For Rb4Ca3CdCl12 (Im-3m), the question is which strain along [001] under uniaxial stress gives a minimum direct gap of 4.447 eV within 0.004 eV. Each run is an LDA calculation in VASP. Calculations are available only at -0.75, 0, +0.75 and +1.5 %.

First run: 0 %, giving 4.425 eV. Below target, direction unknown: a run at +0.75 % gives 4.392 eV.

By linear estimate from the last two runs, the target lies near -0.50 %. The run at -0.75 %, the closest setting available, gives 4.446 eV. The result lies within the tolerance, and the search stops here.